Which of 11 films that contain aluminium has an ionisation energy of 9.82 eV, within 0.10 eV? The ionisation energy is calculated with PBEsol in GPAW 26.7.0, one candidate at a time. Earlier calculations supply the mean nearest-neighbour distance for all candidates, which are listed here.

```
candidate           crystal structure    film  mean nearest-neighbour distance (Å)
Al2AsP(11-20)                    P3m1   3.9 Å                               2.3324
AlGa2Bi3(100)                   I-4m2   9.0 Å                               2.7349
AlGaSbAs(11-20)                  P3m1   6.3 Å                               2.5008
AlF3(10-10)                      R-3c   5.7 Å                               1.7074
Al2Ga2InAs5(11-20)                R3m   8.1 Å                               2.4634
Al2O3(100)                       C2/m  17.3 Å                               1.7976
CaAl2Si2(11-20)                 P-3m1   4.1 Å                               2.5621
LiAlS2(11-20)                     R3m   9.4 Å                               2.2283
AlGa2In2As5(010)                   Cm   8.2 Å                               2.4836
AlBSbAs(11-20)                   P3m1   7.5 Å                               2.2447
Al6As5P(010)                       Cm  18.0 Å                               2.4172
```

The choice rests on earlier results for films that contain aluminium, in which a larger mean nearest-neighbour distance mostly comes with a lower ionisation energy.

The first calculation, for Al2O3(100), gives 6.88 eV.

That lies below the target. Choosing a smaller mean nearest-neighbour distance leads to AlF3(10-10), at 1.7074 Å, which gives 9.88 eV.

AlF3(10-10) gives 9.88 eV, close enough to 9.82 eV, after two runs in all.